A target longitudinal speed of sound among crystals that contain phosphorus

So here's the problem: of 8 crystals that contain phosphorus, which one has a longitudinal speed of sound of 3.940 km/s, to within 0.100 km/s? We'll compute the longitudinal speed of sound one candidate at a time, with PBEsol in VASP.

The mean atomic mass of every candidate is known in advance, so here it is.

```
candidate	structure	mean atomic mass (u)
PtP2	Pa-3	85.7
AlB3AsP3	P3m1	28.4
Al3Ga2As3P2	R3m	50.7
Sr2Au2AsP	P-6m2	112.5
Al6As5P	P3m1	47.3
Ga4InP5	Cm	54.9
TaRuP	half-Heusler	104.3
AlP	wurtzite	29.0
```

The choice is guided by earlier results for crystals that contain phosphorus, in which a higher mean atomic mass mostly came with a lower longitudinal speed of sound.

First we calculate TaRuP. The result is 5.481 km/s. Since that's too high, we look for a higher mean atomic mass. For Sr2Au2AsP the mean atomic mass is 112.5 u, and the result is 3.888 km/s. This result falls within the tolerance, which makes this crystal the one being looked for.